For SnS2 (CdI2 type), the question is which pressure yields a volume per atom of 20.3 Å³, within 0.1 Å³. The answer is sought through PBE+D3(BJ) calculations performed with Quantum ESPRESSO 7.5. Calculations are available only at the following settings: 0, 1.5, 3, 4.5 and 6 GPa.

A first calculation is made at 6 GPa, with the result 19.9 Å³. At this stage the result is too low. It is known that pressure lowers the volume per atom. The search therefore moves to 3 GPa, where the value is 20.8 Å³. On a linear estimate from the last two runs, about 4.7 GPa is required. The run at 4.5 GPa, closest to this, gives 20.3 Å³. The value is sufficiently close to the target of 20.3 Å³, and the search is complete after three runs.